Finding the share of Ba replaced by Sr that gives BaTe (rock salt) a target density

The task was to determine at which share of Ba replaced by Sr BaTe (rock salt) has a density of 5.188 g/cm³ to within 0.020 g/cm³. I answered it with PBEsol runs in the unnamed code. The available settings are limited to 0, 25, 50, 75 and 100 %, and I have no runs at any other value.

I began with a run at 100 %, which gave 4.957 g/cm³. Because the first result was too low at the extreme setting, only one side of the range is left to search. I took 50 % next and obtained 5.095 g/cm³. From a straight line through the last two runs I expected the target near 16 %. The run at 25 %, the nearest setting, gave 5.175 g/cm³. The result lies within the tolerance of the target, so no further runs are needed.